A crystal with a given band gap among crystals that contain vanadium

This section looks for a band gap of 3.10 eV among 9 crystals that contain vanadium, with a tolerance of 0.06 eV. Calculations use r2SCAN0 in VASP 6.6.1 and are done one by one. All structures had first been relaxed using PBEsol. Known values of the mean atomic mass for all candidates:

| candidate | mean atomic mass (u) |
|---|---|
| VTl3Se4 (I-43m) | 122.5 |
| YV2BiO8 (I-4) | 44.0 |
| VTl3S4 (I-43m) | 99.0 |
| VTl3SeS3 (R3m) | 104.9 |
| VTl3Se3S (R3m) | 116.6 |
| Li2NbVO6 (Amm2) | 25.4 |
| YV2InO8 (I-4) | 36.1 |
| VTl3Se2S2 (Fmm2) | 110.8 |
| VF2 (rutile) | 29.6 |

The choice is guided by earlier results for crystals that contain vanadium. In these, the band gap is mostly smaller where the mean atomic mass is higher.

1. VF2 is calculated first. The band gap is 4.28 eV.
2. Too high. Next is VTl3S4, whose mean atomic mass is higher at 99.0 u. The result is 3.54 eV.
3. The value is above the target, so we pick a higher mean atomic mass. VTl3Se4 has 122.5 u and gives 3.11 eV.

This crystal matches the target. No further candidates are needed.